**The transverse strain of WMoO6 (Cmm2) as a function of strain along [001] under uniaxial stress: locating the target**

For WMoO6 (Cmm2), we are looking for the strain along [001] under uniaxial stress that gives a transverse strain of 1.4 % within 0.1 %. Each run is a PBE calculation in VASP 6.6.1. The available settings are -3, -1.5, +1.5 and +3 %, and nothing in between can be run.

The first run, at +3 %, gives −0.8 %.

Our current value is too low, and a crystal that is stretched in one direction usually shrinks across it. That tells us which side to search, so the next setting was +1.5 %, giving −0.5 %.

That step went the right way but not far enough, so we moved on to −3 %. It gives 1.3 %.

That result falls inside the tolerance, which completes the search.